## Selecting from crystals that contain samarium by net spin moment per atom

The target is a net spin moment per atom of 0.873 μB, within 0.090 μB. The candidates are 12 crystals that contain samarium. Each is calculated in turn with PBEsol in VASP.

The volumes per atom below are taken from earlier calculations, one per candidate.

| candidate | volume per atom (Å³) |
|---|---|
| SmO (rock salt) | 15.10 |
| LaSm (CsCl type) | 33.78 |
| SmLuCl6 (P-6) | 23.10 |
| LaSm (P4/mmm) | 33.14 |
| SmPTe (P4/nmm) | 23.66 |
| SmClO (P4/nmm) | 17.18 |
| SmS (rock salt) | 23.01 |
| SmAsO4 (I4_1/a) | 12.22 |
| SmVO3 (cubic perovskite) | 10.97 |
| LaSmPt2Rh2 (Imm2) | 18.42 |
| SmFe2Pb2 (I4/mmm) | 21.67 |
| SmSbTe (P4/nmm) | 28.32 |

For crystals that contain samarium, volumes per atom and net spin moments per atom mostly rise together in earlier results. So a larger volume per atom points to a larger net spin moment per atom. The choice follows this rule. The first calculation is for SmSbTe. It yields 1.778 μB. This is too high. So a crystal with a smaller volume per atom comes next. That is SmFe2Pb2, with a volume per atom of 21.67 Å³. It gives 2.134 μB. The value for SmFe2Pb2 moved further from the target. The tendency with volume per atom does not hold here. The search proceeds. Since the result is too high, the next candidate has a smaller volume per atom. SmAsO4, with 12.22 Å³, gives 0.833 μB. That is the crystal we wanted. The search took three runs.